Among 12 crystals of space group R-3m, one with a band gap of 0.925 eV (within 0.060 eV) is sought. Candidates are calculated one after the other with WC in Quantum ESPRESSO 7.5. Structural relaxation was done separately with PBEsol, and the relaxed structures were used as input. For each candidate, the mean atomic mass is already available:

```
candidate   mean atomic mass (u)
GaCuO2                        41
CoCu5                         63
NaGaO2                        31
GaIn4N5                       60
Y2Al3In3N8                    45
KBiS2                         78
Sr2InCdHg4                   151
Pb2SeS                       131
Ni2Cu2Ir                      87
RhRu                         102
BaCu4As2                      77
Sc3In2N5                      43
```

Earlier results for crystals of space group R-3m indicate that those with a higher mean atomic mass mostly have a smaller band gap, and the choice was guided by this. NaGaO2 was calculated first and gives 3.156 eV. As the result is above the target, Pb2SeS was chosen next for its higher mean atomic mass (131 u). This gives 0.151 eV. A straight line through the last two results puts the target at a mean atomic mass of about 105 u. Of the remaining candidates, RhRu comes nearest (102 u), and it gives 0.000 eV. The result for RhRu moved away from the target, against the rule of thumb, so mean atomic mass is evidently not all that matters. The search is continued. As the result is below the target, CoCu5 was chosen next for its lower mean atomic mass (63 u). This gives 0.000 eV. Too low a value is obtained, so the search moves to a lower mean atomic mass. GaCuO2, at 41 u, gives 0.886 eV. This is therefore the crystal that was being looked for, with the target of 0.925 eV met within tolerance.